This brief records a search for the pressure that brings the lattice parameter a of IrO2 (rutile) to 4.4520 Å, to within 0.0020 Å, using r2SCAN as implemented in the unnamed code. Only the settings 0, 1.5, 3 and 6 GPa are accessible to the calculations.

At 0 GPa, the initial calculation yields 4.4871 Å.

At this stage the result is too high. It is known that pressure usually shortens the lattice parameters. The search therefore moves to 3 GPa, where the value is 4.4685 Å.

On a linear estimate from the last two runs, about 5.7 GPa is required. The run at 6 GPa, closest to this, gives 4.4508 Å.

The value is sufficiently close to the target of 4.4520 Å, and the search is complete after three runs.